This section determines which biaxial strain in the (10-10) plane brings the volume per atom of TaCuN2 (R-3m) to 12.825 Å³ within 0.030 Å³, using PBE in CP2K 2026.2. Calculations are available only at -1.6, -0.8, 0, +0.8 and +1.6 %.

At 0 %, the starting point, the value is 12.511 Å³. It is known that stretching a crystal usually gives it more volume. Given a result that is too low, the search continued with +0.8 %, which gave 12.659 Å³.

A linear estimate from the last two runs places the target near +1.70 %. The closest setting that can be used is +1.6 %, and it yields 12.805 Å³. This satisfies the tolerance around the target 12.825 Å³, and the search concludes after three runs.